Search for a specified ionisation energy among films that contain calcium

This memo describes a search among 8 films that contain calcium for one with an ionisation energy of 8.344 eV, within 0.100 eV. Candidates are calculated one by one with r2SCAN in GPAW.

The table below lists the mean nearest-neighbour distance of each candidate, as known from earlier calculations.

```
candidate,crystal structure,film,mean nearest-neighbour distance (Å)
CaCl2(111),fluorite,11.5 Å,2.90
SrCaTe2(110),P4/mmm,9.7 Å,3.22
SrCaPCl(110),P4/mmm,15.2 Å,2.88
CaZnF4(001),I4_1/a,5.5 Å,1.96
CaF2(010),Pmc2_1,12.5 Å,2.25
CaSe(001),rock salt,11.8 Å,2.94
Ca3Cl2F4(111),–,"9 Å, Cl at the surface",2.44
CaC2(001),I4/mmm,9.5 Å,1.69
```

Earlier results for films that contain calcium show that those with a larger mean nearest-neighbour distance mostly have a lower ionisation energy. This guides the choice of the next candidate. A first calculation, for CaCl2(111), gives 7.700 eV. The result lies below the target, so SrCaPCl(110) is taken next because of its smaller mean nearest-neighbour distance of 2.88 Å. It gives 3.425 eV. The value for SrCaPCl(110) departs from the target in the direction opposite to that expected. Factors other than the mean nearest-neighbour distance are therefore involved. The search is continued. Since the result falls short of the target, the next candidate should have a smaller mean nearest-neighbour distance. This is CaZnF4(001) (1.96 Å), which gives 8.425 eV. After three runs, CaZnF4(001) is found to meet the target, with 8.425 eV.